# The ionisation energy of films that contain nitrogen and the search for a target value

Goal: an ionisation energy of 3.986 eV ± 0.100 eV among 12 films that contain nitrogen. Candidates are calculated one by one (vdW-DF-C09, SIESTA 5.4.2). Before these calculations, the structures were relaxed using PBEsol. Each candidate's band gap, taken from earlier calculations, is listed below.

| candidate | crystal structure | film | band gap (eV) |
|---|---|---|---|
| AlGa5N6(10-10) | P31m | 9.5 Å | 2.11 |
| MgGeN2(11-20) | P3m1 | 16.0 Å | 0.53 |
| Ba3GaN3(0001) | P6_3/m | 14.2 Å | 0.54 |
| ScAlN2(11-20) | P3m1 | 8.3 Å | 2.22 |
| Si3N4(0001) | P6_3/m | 4.4 Å | 1.19 |
| Sc3In2N5(110) | I4/mmm | 6.8 Å | 0.77 |
| Sc4AlN5(100) | I4/m | 13.9 Å | 0.42 |
| AlB3PN3(010) | Cm | 7.0 Å | 0.84 |
| KCSN(010) | Pbcm | 6.6 Å | 4.37 |
| GaInSbN(11-20) | P3m1 | 3.9 Å | 1.41 |
| Ga2PN(11-20) | P3m1 | 7.0 Å | 1.14 |
| NaSnN(11-20) | P6_3mc | 10.0 Å | 0.77 |

Guide: for films that contain nitrogen, earlier results show a higher ionisation energy mostly where the band gap is larger. The first candidate is GaInSbN(11-20), with an ionisation energy of 4.857 eV. Above the target, so a smaller band gap is needed: Ba3GaN3(0001), at 0.54 eV, gives 2.312 eV. A straight line through the last two results puts the target at a band gap of about 1.11 eV. Nearest among those left is Ga2PN(11-20) (1.14 eV), which gives 5.257 eV. By a straight line through the last two results, the target lies at a band gap of about 0.88 eV, so AlB3PN3(010) (0.84 eV) is next: 5.097 eV. To come down, the search turns to a smaller band gap: Sc3In2N5(110) (band gap 0.77 eV) yields 4.045 eV. This is the crystal sought. The search took five runs.